Which of the crystals that contain hafnium has the band gap we are after

Among 14 crystals that contain hafnium, I looked for one with a band gap of 2.3 eV, within 0.1 eV, calculating one at a time with PBE in CP2K. For the geometries, I used structures relaxed with PBEsol. For guidance I had the mean atomic mass of all candidates already, as in this table.

| candidate | structure | mean atomic mass (u) |
|---|---|---|
| HfTiN2 | P3m1 | 63.59 |
| HfTi7N8 | P2/m | 39.10 |
| Ba3Hf2SnO9 | P4/mmm | 68.78 |
| ZrHf2SiO8 | Amm2 | 50.36 |
| Zr3Hf3O2 | P312 | 105.14 |
| HfVNiSi2 | I-4m2 | 68.86 |
| Li2HfO3 | C2/m | 40.06 |
| HfTiSi2 | P2_1/m | 70.63 |
| Ce2HfO6 | Immm | 61.64 |
| Zr3HfS8 | Amm2 | 59.05 |
| ZrHfN | Pmn2_1 | 94.57 |
| HfCoSiGe | Pm | 84.53 |
| CaHfO2 | R3m | 62.64 |
| HfTiO4 | P2_1 | 48.39 |

Among crystals that contain hafnium, a higher mean atomic mass has mostly gone with a smaller band gap in earlier results. That steered which candidate I picked next.

First up was Zr3Hf3O2, with a result of 0.0 eV.

Since the result was too low, I moved to a crystal with a lower mean atomic mass, HfTiSi2 (70.63 u), and got 0.0 eV.

With the result too low, Li2HfO3 came next because of its lower mean atomic mass (40.06 u). It gave 4.8 eV.

A linear estimate from the last two results gives a mean atomic mass of about 55.98 u. The nearest candidate still left was Zr3HfS8 (59.05 u), which gave 0.8 eV.

A straight line through the last two results puts the target at a mean atomic mass of about 51.93 u. Of the candidates left, ZrHf2SiO8 comes nearest (50.36 u), and it gave 3.5 eV.

Unfortunately, the search ended without finding it. What the results and the search rule point to is a mean atomic mass between 50.36 u and 59.05 u, and there is no untested candidate left in that range. The closest value was that of ZrHf2SiO8, at 3.5 eV.